Starting from 9 crystals that contain fluorine, candidates were calculated one by one with PBE+U in SIESTA 5.4.2 to find one with an elastic constant C44 of 16.14 GPa, within 1.00 GPa.

The table below lists the mean nearest-neighbour distance of the candidates, taken from earlier calculations.

```
candidate         structure  mean nearest-neighbour distance (Å)
Cs2LiFeF6             P-3m1                               2.2223
CsCdF3     cubic perovskite                               2.4449
CsCaF3     cubic perovskite                               2.4623
TiNiF6                Fm-3m                               1.9158
CsMnF3     cubic perovskite                               2.3658
ZrZnF6                Fm-3m                               2.0228
CsMgF3     cubic perovskite                               2.2952
HfNiF6                Fm-3m                               2.0140
HfNF           half-Heusler                               2.2459
```

Earlier results for crystals that contain fluorine showed that those with a larger mean nearest-neighbour distance mostly had a higher elastic constant C44. This guided the choice of candidates.

The search began with HfNF, whose elastic constant C44 came out as 60.12 GPa. The result was above the target, and the next candidate was chosen with a smaller mean nearest-neighbour distance. This was TiNiF6 (1.9158 Å), which gave 15.91 GPa. This crystal met the target of 16.14 GPa and was therefore the one sought.